We searched 13 crystals of 5 elements for a crystal whose elastic constant C33 equals 83 GPa to within 7 GPa, calculating one candidate at a time with PET-MAD-S 1.6 in UPET 0.3.1. For each candidate, the mean nearest-neighbour distance was already available from earlier calculations and is listed here.

```
candidate             mean nearest-neighbour distance (Å)
YInMoSiS8 (I-4m2)                                    2.26
Cd2Hg6Te6SeS (R3m)                                   2.72
Ga2In2SbAsP2 (P3m1)                                  2.50
NaLiTaVO6 (R3)                                       1.88
Cu3AgGe4P4S4 (R3m)                                   2.24
MgZn2CdSe2S2 (P-42m)                                 2.43
NaLiVBiO6 (R3)                                       1.94
CuAg3Ge4P4S4 (R3m)                                   2.26
Ge8Sn4Te8Se3S (P3m1)                                 2.80
ZrSi3GeSnN8 (R3m)                                    1.91
GaInB2Sb2P2 (P3m1)                                   2.17
Zn2Cd2TeSe2S (P3m1)                                  2.51
BaSrCu2S2F2 (P4mm)                                   2.45
```

Candidates were selected using the trend found earlier for crystals of 5 elements: a larger mean nearest-neighbour distance mostly came with a lower elastic constant C33.

1. The search began with Cu3AgGe4P4S4, which gave 147 GPa.
2. Since the value exceeded the target, the next candidate had a larger mean nearest-neighbour distance. This was MgZn2CdSe2S2 (2.43 Å), which gave 83 GPa.

This crystal met the requirement, and the search ended after two runs.